Here we search for the pressure that brings the volume per atom of Cu3Ru5 (Im-3m) to 13.185 Å³ within 0.030 Å³, using SevenNet-0 in SevenNet 0.13.0. The available settings are 0, 2, 4, 6 and 8 GPa, and no others can be used for a run.

The first run, at 0 GPa, gives 13.323 Å³. The value so far is too high. Since pressure lowers the volume per atom, the next run uses 4 GPa, which gives 13.017 Å³. From the last two runs, a straight line suggests 1.8 GPa. We take the nearest available setting, 2 GPa, and obtain 13.165 Å³. Since this lies within the tolerance, we stop here.